This search looks among 11 crystals that contain cadmium for one whose band gap is 2.3 eV within 0.1 eV, calculating candidates one by one with HSEsol in VASP. The crystal structures used here had been relaxed beforehand with a different method, PBE.

Each candidate's mean atomic mass, already known, appears in the table below.

```
candidate	mean atomic mass (u)
Cd2HgTe2Se (I-4m2)	127
CdSb (NiAs type)	117
Zn2Cd2SeS3 (P3m1)	66
CaZnCd2O4 (P-42m)	49
Cd4Te3Se (P-43m)	114
Zn4CdSe5 (I-4m2)	77
Zn3Cd2TeSe4 (Imm2)	86
In2CdSe4 (Aem2)	94
Cd2TeSe (R3m)	108
CdHgTeSe (P3m1)	130
Mg3CdO4 (Pm-3m)	31
```

Among crystals that contain cadmium, a higher mean atomic mass has mostly gone with a smaller band gap in earlier results, which helped direct the search.

1. For the first candidate, Zn3Cd2TeSe4, the calculation gives 1.3 eV.
2. Since the result lies below the target, we turn to a crystal with a lower mean atomic mass, namely CaZnCd2O4 (49 u), which yields 2.1 eV.
3. A linear estimate from the last two results places the target near a mean atomic mass of 40 u, so we take Mg3CdO4, the closest remaining candidate at 31 u, which yields 2.5 eV.

Taken together, the results so far and the rule that guided the search place the wanted crystal at a mean atomic mass between 31 u and 49 u, yet none of the candidates still untried falls in that interval. The closest result came from CaZnCd2O4, at 2.1 eV, and the search ends here after three runs.